Which of 13 crystals that contain zirconium has a band gap of 3.29 eV, within 0.20 eV? The band gap is calculated with r2SCAN in VASP, one candidate at a time. Earlier calculations give the mean nearest-neighbour distance of each candidate, listed below.

```
candidate               mean nearest-neighbour distance (Å)
ZrHfSi2 (Pmmm)                                         2.71
CsRbZrCl6 (F-43m)                                      2.74
ZrNiGe (Pnma)                                          2.52
ZrHf (CsCl type)                                       3.08
Ba4ZrTiSn2O12 (I4/mmm)                                 2.21
SrCaZrHfO6 (F-43m)                                     2.22
ZrCo6Si3Ge3 (P-6m2)                                    2.38
ZrZnCu2Se4 (Aem2)                                      2.42
Zr3HfO8 (P-42m)                                        2.06
ZrHfO4 (I-4m2)                                         2.06
Zr2TiMoN2 (Amm2)                                       2.12
ZrO2 (Pbca)                                            2.06
ZrO2 (C2/m)                                            2.01
```

The choice is guided by earlier results for crystals that contain zirconium: in these, a larger mean nearest-neighbour distance mostly accompanies a smaller band gap.

For the first candidate, ZrO2 (Pbca), the band gap is found to be 4.35 eV.

As the value is above the target, SrCaZrHfO6 is tried next, having a larger mean nearest-neighbour distance (2.22 Å). It yields 4.06 eV.

By a linear estimate from the last two results, the target corresponds to a mean nearest-neighbour distance of about 2.64 Å. The nearest remaining candidate is ZrHfSi2, at 2.71 Å. It gives 0.00 eV.

Drawing a straight line through the two latest results gives a mean nearest-neighbour distance of about 2.31 Å. ZrCo6Si3Ge3, with 2.38 Å, is closest among those left and yields 0.00 eV.

The search ends here without a match. On the results so far and the rule guiding the search, the sought crystal should have a mean nearest-neighbour distance between 2.22 Å and 2.38 Å, but none of the untried candidates falls in that range. The nearest result was that of SrCaZrHfO6, at 4.06 eV.